Among 10 crystals that contain tantalum, one with a density of states near the Fermi level of 0.49 states/eV per atom, to within 0.02 states/eV per atom, is sought. Each candidate is calculated in turn with BEEF-vdW in VASP. Geometries were taken from a prior relaxation with r2SCAN.

Below, each candidate is listed with its known mean atomic mass.

| candidate | structure | mean atomic mass (u) |
|---|---|---|
| TiTa4Mo5 | P4/mmm | 125.1 |
| TaMoO4 | Cmmm | 56.8 |
| Ta6Nb | C2/m | 168.4 |
| TiTaCN | R3m | 63.7 |
| TaNb4Mo5 | P4/mmm | 103.2 |
| TaRu | Imma | 141.0 |
| Zr2TaSiC4 | P3m1 | 54.9 |
| Ta5W4Mo | P4/mmm | 173.6 |
| TiTa2Si2 | P4/mbm | 93.2 |
| Ta2AlC | P6_3/mmc | 100.2 |

For crystals that contain tantalum, earlier results link the mean atomic mass to the density of states near the Fermi level: where the mean atomic mass is higher, the density of states near the Fermi level is mostly higher. The choice of candidates follows this.

1. The search starts with Ta2AlC, which gives 0.33 states/eV per atom.
2. With the value too low, the next candidate is TiTa4Mo5, with a higher mean atomic mass (125.1 u). It yields 0.91 states/eV per atom.
3. A linear estimate from the last two results gives a mean atomic mass of about 107.1 u. Of the remaining candidates, TaNb4Mo5 (103.2 u) is closest. It yields 0.67 states/eV per atom.

The results so far and the rule guiding the search place the wanted crystal at a mean atomic mass between 100.2 u and 103.2 u. No untried candidate falls in this range. The closest result was that of Ta2AlC, at 0.33 states/eV per atom.